Exercise: the biaxial strain in the (001) plane that gives TiNbN2 (P4/mmm) a chosen density

At what biaxial strain in the (001) plane is the density of TiNbN2 (P4/mmm) equal to 6.73 g/cm³, within 0.02 g/cm³? We answer with PBE runs in GPAW 26.7.0. The available settings are limited to -1.5, -0.75, 0, +0.75 and +1.5 %.

A first run at 0 % yields 6.86 g/cm³. With the value too high and given that stretching a crystal usually lowers its density, the search moves to +0.75 %. Result: 6.78 g/cm³.

Drawing a straight line through the last two points puts the target near +1.22 %. We run the nearest setting, +1.5 %, and get 6.70 g/cm³. No setting meets the tolerance. The target 6.73 g/cm³ lies between the results for the neighbours +0.75 % and +1.5 %, but neither is close enough. The nearer is +1.5 %, with 6.70 g/cm³, and a straight line between the two reaches 6.73 g/cm³ at about +1.22 %.